The goal is to find the biaxial strain in the (001) plane that brings the volume per atom of SnO (P4/nmm) to 18.91 Å³, with a tolerance of 0.06 Å³. Each run is a PBE+D3 calculation in CP2K. You can only run the calculation at the following settings: 0, +1.2, +2.4 and +3.6 %.

The first run, at 0 %, gives 18.43 Å³. So far the value is too low. Since stretching a crystal usually gives it more volume, the next run uses +2.4 %, which gives 19.02 Å³. With the target bracketed by 0 % and +2.4 %, the next setting is +1.2 %. It gives 18.73 Å³. The target of 18.91 Å³ sits between the results for +1.2 % and +2.4 %, but no setting lies between these two, and neither result is within the tolerance. The closest is +2.4 %, with 19.02 Å³. A straight line through both results hits the target at about +1.9 %.